At which pressure does SiSnPbC (P3m1) attain a mean nearest-neighbour distance of 2.4266 Å, within 0.0040 Å? rev-vdW-DF2 calculations in VASP address this. We considered exclusively the values 0, 2, 4 and 8 GPa.

Initially, at 0 GPa, the value is 2.4525 Å. At this stage the result is too high. It is known that pressure usually brings the atoms closer together. The search therefore moves to 2 GPa, which yields 2.4275 Å. Agreement with the target of 2.4266 Å is within the tolerance, which concludes the search after two runs.